**Locating the strain along [001] under uniaxial stress that yields a desired volume per atom for Si3GeO8 (C2)**

We determine the strain along [001] under uniaxial stress at which Si3GeO8 (C2) attains a volume per atom of 14.21 Å³ to within 0.02 Å³, using PBEsol in Quantum ESPRESSO. Only the settings -3, -2, -1 and 0 % are admissible for the calculations.

The first run, at 0 %, gives 14.65 Å³. The value obtained so far is too high. It is known that stretching a crystal usually gives it more volume, so the search moves to −2 % and obtains 14.36 Å³. Linear estimation from the two latest runs gives about −3.0 %. The nearest available setting is −3 %, which returns 14.21 Å³. No further adjustment is required, as this result meets the tolerance.